### Density of Ga4AsPN2 (I-42m) as a function of biaxial strain in the (110) plane, and where it meets the target

Using PET-MAD-S 1.6 in UPET, I looked for the biaxial strain in the (110) plane that brings the density of Ga4AsPN2 (I-42m) to 5.225 g/cm³, to within 0.010 g/cm³. Keep in mind that we can run it at 0, +1, +2 and +3 %, and at no other setting.

The first setting tried was 0 %, and it gave 5.366 g/cm³. Up to now the value is too high. It is known that stretching a crystal usually lowers its density. Following that, the search moves on to +2 %, where the result is 5.221 g/cm³. This result is close enough to 5.225 g/cm³, so no further runs are needed. The search took two runs in total. Interpolating between the runs, exactly 5.225 g/cm³ would be reached at about +1.94 %.